Here I determine the biaxial strain in the (0001) plane at which Al2AsP (R-3m) reaches a Fermi velocity of 6.82 ×10⁵ m/s, within 0.03 ×10⁵ m/s, by calculation with PBE in VASP 6.6.1. Runs are only possible at -1, 0, +1 and +2 %.

Starting at 0 %, I get 7.11 ×10⁵ m/s.

Too high. I need a second run to see which way to move, and at +1 % I obtain 6.83 ×10⁵ m/s. That is close enough to the target of 6.82 ×10⁵ m/s, and I stop.